Out of 10 crystals with the wurtzite structure, we want the one with an effective hole mass of 0.26 mₑ within 0.01 mₑ. The effective hole mass comes from GLLB-SC calculations in GPAW, done candidate by candidate. Keep in mind that the geometries were taken from a PBEsol relaxation done beforehand.

Before starting, it helps to have the minimum direct gap of each candidate at hand. These values come from earlier calculations:

| candidate | minimum direct gap (eV) |
|---|---|
| ZnSe | 2.413 |
| BN | 10.874 |
| CdSe | 1.520 |
| BeTe | 4.003 |
| ZnS | 3.851 |
| GaN | 3.215 |
| AlAs | 3.114 |
| BeS | 7.045 |
| AlP | 3.928 |
| AlSb | 1.913 |

A useful guide for crystals with the wurtzite structure: in earlier results, a larger minimum direct gap mostly came with a larger effective hole mass. We choose candidates with this in mind.

We start with ZnS, which gives 0.46 mₑ. Too high. The next candidate is CdSe, with a smaller minimum direct gap of 1.520 eV, and it gives 0.26 mₑ. This is close enough to the target of 0.26 mₑ, and the search ends with this crystal after two runs.